Tuning the volume per atom of ZrO2 (P4_2/nmc) by strain along [110] under uniaxial stress

This section locates, by PET-OMat-S calculations in UPET, the strain along [110] under uniaxial stress for which the volume per atom of ZrO2 (P4_2/nmc) equals 11.551 Å³ within 0.010 Å³. Calculations are available only at -2, -1, 0, +1 and +2 %.

A first run at +1 % returns 11.625 Å³. It is known that stretching a crystal usually gives it more volume. As the result was too high, the search moved to -1 % and obtained 11.493 Å³.

A straight line through the last two runs reaches the target at about -0.1 %. The nearest available setting, 0 %, gives 11.558 Å³. The result meets the target of 11.551 Å³ within the tolerance, ending the search after three runs.